For LaPd2Sb2 (P4/nmm), we look for the biaxial strain in the (100) plane at which the strain normal to the plane comes to 0.94 %, allowing a deviation of 0.10 %. Each run uses MACE-MPA-0 in MACE 0.3.16. Calculations are available only at the following settings: -1, -0.5, +0.5 and +1 %.

Starting at +1 %, the calculation yields -1.23 %. So far the result is too low. We know that a crystal that is stretched in a plane usually gets thinner across it. Following that, the next run uses +0.5 % and yields -0.62 %. Fitting a straight line to the last two results puts the target at roughly -0.78 %. Running at -1 %, the nearest setting, gives 1.22 %. Now the target is bracketed by -1 % and +0.5 %. A run at -0.5 % yields 0.61 %. No setting meets the target of 0.94 %. Its value falls between the results for -1 % and -0.5 %, which are neighbours, but both miss it. Of the two, -1 % comes closest at 1.22 %, and linear interpolation places the target at about -0.77 %.